Which of 12 sheets that contain selenium has a minimum direct gap of 0.742 eV, to within 0.060 eV? The minimum direct gap is calculated with PW91 in GPAW 26.7.0, one candidate at a time. From earlier calculations, the candidates have the following values of mean nearest-neighbour distance.

```
candidate  mean nearest-neighbour distance (Å)
ZrSe2                                   2.7006
Ga2SeS                                  2.4346
HfTeSe                                  2.7702
ZrTeSe                                  2.7811
ScSbTeSe2                               2.8230
MoSe2                                   2.5419
W3MoSe8                                 2.5458
ScInTeSe2                               2.7751
In2SeS                                  2.6094
Al2SeS                                  2.3999
SiSnSe3S                                2.4752
GeSnSe3S                                2.5579
```

Earlier results for sheets that contain selenium show that those with a larger mean nearest-neighbour distance mostly have a smaller minimum direct gap. This guides the choice here, though the rule is drawn from sheets that contain selenium only.

1. The search starts with ZrSe2, whose minimum direct gap comes out at 1.121 eV.
2. Since the value is too high, ZrTeSe is chosen for its larger mean nearest-neighbour distance of 2.7811 Å. Its result is 0.738 eV.

Having found the crystal that meets the target, the search stops after two runs.